Which of these 9 crystals that contain hafnium has a density of 7.324 g/cm³, within 0.300 g/cm³? We find out by calculating one candidate after another with r2SCAN in VASP 6.6.1.

Each candidate with its mean atomic mass, which we already have:

| candidate | structure | mean atomic mass (u) |
|---|---|---|
| Hf2Ti3N5 | C2/m | 57.06 |
| HfSiGe2 | P-4m2 | 87.96 |
| HfTa6NbC4 | Cm | 117.09 |
| Zr2HfAlN | Cmcm | 80.39 |
| Hf3Ta3C4 | P3m1 | 112.64 |
| HfTiSi2O8 | P3 | 34.21 |
| ZrHfSi2 | P4/mmm | 81.47 |
| HfSiO4 | P-4m2 | 45.10 |
| ZrHfV4 | Pmma | 78.91 |

Among crystals that contain hafnium, a higher mean atomic mass has mostly gone with a higher density in earlier results, so the search uses that. Hf3Ta3C4 first. Its density is 13.183 g/cm³. Too high. So next a crystal with a lower mean atomic mass: ZrHfV4, whose mean atomic mass is 78.91 u. It gives 7.999 g/cm³. Above target. Next is Hf2Ti3N5, with a lower mean atomic mass of 57.06 u. Result: 9.078 g/cm³. Hf2Ti3N5 moves us away from the target instead of toward it. The mean atomic mass alone does not settle it. We go on searching. Since that is too high, we pick a crystal with a lower mean atomic mass, namely HfSiO4 at 45.10 u. It gives 7.419 g/cm³. That fits, so the search stops with this crystal after four runs.